## Finding the thickness of a film with (001) faces that gives WPbS4 (I4_1/a) the wanted electron affinity

To find the thickness of a film with (001) faces that brings the electron affinity of WPbS4 (I4_1/a) to 4.840 eV, within a tolerance of 0.020 eV, a sequence of r2SCAN calculations was run with the unnamed code. The crystal structures used here had previously been relaxed with PBEsol. Because runs can be performed only at 3.9, 7.8, 11.6 and 15.5 Å, the discussion that follows is confined to these settings.

Starting at 15.5 Å, one obtains 5.247 eV. A value that is too high at the very end of the range leaves only the settings on one side to be tried, and the search accordingly moved to 11.6 Å, where the result was 5.204 eV.

The last step went in the right direction but not far enough, so the next run is made further on, at 3.9 Å, giving 4.849 eV. The result is therefore close enough to the target, and the search concluded after three runs.